At which share of N replaced by C does ScN (rock salt) reach a mean nearest-neighbour distance of 2.299 Å, within 0.004 Å? PBEsol calculations in VASP answer this. Runs can be made at 0, 25, 50, 75 and 100 % only.

Start at 100 %, which gives 2.319 Å. Since the first run, at an end setting, already gave a value that is too high, only one side is left. Next: 50 %, giving 2.275 Å. Drawing a straight line through the last two results gives roughly 77 %. The closest setting, 75 %, yields 2.298 Å. The target of 2.299 Å is met within the tolerance, and the search stops here.